Using Quantum ESPRESSO with PBEsol, I searched for the biaxial strain in the (001) plane at which the density of MnNiF4 (Cmmm) comes to 4.426 g/cm³, within 0.005 g/cm³. Calculations were possible at 0, +0.8, +1.6 and +2.4 %, and at no other settings.

Starting point 0 %, result 4.461 g/cm³.

The value so far is too high. Since stretching a crystal usually lowers its density, the next run goes to +0.8 %, which gives 4.426 g/cm³. That meets the target of 4.426 g/cm³ within the tolerance. The search is finished.